The aim was a bulk modulus of 65.84 GPa for PbS (rock salt), to within 0.90 GPa, by adjusting the share of S replaced by Te. The calculations used LDA in CP2K. Please keep in mind that only 0, 25, 50, 75 and 100 % can be computed. Intermediate settings are not accessible.

At 100 %, the calculation gives 49.00 GPa. Since the starting point was an extreme setting and the result was too low, the search can only move in one direction. The next candidate is 50 %, and it yields 56.16 GPa. Still short of the target, though moving the right way. A run further along, at 25 %, gave 61.00 GPa. The direction was correct but the step too short, so I went on to 0 %, which gave 66.23 GPa. This meets the target within the tolerance. The search is complete after four runs.

All of the runs discussed so far are collected in the following table, in the sequence in which they were performed.

| share replaced (%) | bulk modulus (GPa) |
|---|---|
| 100 | 49.00 |
| 50 | 56.16 |
| 25 | 61.00 |
| 0 | 66.23 |